Among 14 crystals of space group Cmcm, we looked for a band gap of 6.6 eV, within 0.2 eV. The band gap was computed with HSE06@PBE in GPAW for one candidate at a time. The structures used here had been relaxed with PBE.

The table lists the mean atomic mass of each candidate, which was already known.

| candidate | mean atomic mass (u) |
|---|---|
| SrHgTeO | 107.95 |
| RbAu2Br3 | 119.85 |
| Ta3N5 | 76.61 |
| Al2SiO5 | 20.26 |
| KAu2Br3 | 112.12 |
| NaHO | 13.33 |
| CsYCdSe3 | 95.19 |
| CsAu2I3 | 151.26 |
| KTaO3 | 53.61 |
| MgSeO4 | 27.88 |
| Cs2LiBi | 120.44 |
| NaLiH4Cl2O2 | 13.69 |
| CsAu2Br3 | 127.76 |
| LiH2ClO | 12.08 |

Earlier results for crystals of space group Cmcm show that those with a higher mean atomic mass mostly have a smaller band gap. We used this to guide the choice. The first candidate is KTaO3. Its band gap is 5.9 eV. To raise the result, we chose MgSeO4, whose mean atomic mass is lower (27.88 u). This gives 4.9 eV. MgSeO4 does not follow the rule of thumb, since its result lies further from the target. The mean atomic mass is not the only factor. To raise the result, we chose LiH2ClO, whose mean atomic mass is lower (12.08 u). This gives 6.7 eV. This crystal meets the target of 6.6 eV, and the search ends.